Finding the biaxial strain in the plane normal to [111] that gives SnTe (rock salt) a set volume per atom

We calculate the volume per atom of SnTe (rock salt) with r2SCAN in the unnamed code at several values of the biaxial strain in the plane normal to [111] until it equals 31.88 Å³ within 0.04 Å³. The search is restricted to the settings -2.5, -2.08, -1.67, -1.25, -0.83, -0.42 and 0 %.

At 0 %: 32.30 Å³. The value is too high. Since stretching a crystal usually gives it more volume, the next setting is −0.42 %, which gives 32.16 Å³. The last two runs, joined by a straight line, point to about −1.26 %. At −1.25 %, the closest available, the result is 31.87 Å³. This lies within the tolerance. Done after three runs.